One by one, 10 crystals that contain silicon are calculated with r2SCAN0 in VASP 6.6.1, with the goal of finding a minimum direct gap of 3.202 eV within 0.200 eV. All calculations start from crystal structures that were first relaxed with r2SCAN. The table below lists the mean atomic mass of each candidate, which is already known.

| candidate | mean atomic mass (u) |
|---|---|
| Si5Ge3 (Pmm2) | 44.79 |
| SiO2 (Pccn) | 20.03 |
| TiSiC2 (P3m1) | 24.99 |
| SiGeO4 (I4_1md) | 27.45 |
| Sc2Si2O7 (Fd-3m) | 23.46 |
| Ag2HgSiTe4 (I-42m) | 119.35 |
| SiC (wurtzite) | 20.05 |
| HfSiC2 (P3m1) | 57.65 |
| ZrSiC2 (P3m1) | 35.83 |
| Na2SiO3 (Cmc2_1) | 20.34 |

Within crystals that contain silicon, earlier results link a higher mean atomic mass to a smaller minimum direct gap in most cases, which offers a guide for the search.

A first calculation on Ag2HgSiTe4 yields 1.393 eV. That falls short of the target, which points to a lower mean atomic mass. The next candidate is Si5Ge3 (44.79 u), and it yields 1.896 eV. As the value is too low, the next candidate should have a lower mean atomic mass. For TiSiC2, with 24.99 u, the calculation gives 3.197 eV. Since this result falls within the tolerance, this is the crystal that was sought, found after three runs.